How to tune the band gap of Si3Ge3N8 (C2) through the biaxial strain in the (010) plane

We look for the biaxial strain in the (010) plane at which Si3Ge3N8 (C2) has a band gap of 3.91 eV. A result within 0.02 eV of this counts as a match. All runs use HSE06@PBE in GPAW. These calculations did not relax the structures themselves. The structures had already been relaxed with PBE. It helps to know from the start that runs are possible only at -1.2, 0, +1.2 and +2.4 % and at no setting in between.

The first run, at 0 %, gives 4.22 eV.

This is too high. From one run alone we cannot tell which way to move, so a second run is made at +1.2 %. It gives 4.08 eV.

A linear estimate from the last two runs puts the target at about +2.7 %. The nearest setting we can use is +2.4 %, which gives 3.91 eV.

That result lies within the tolerance, and we can stop here. The search took three runs.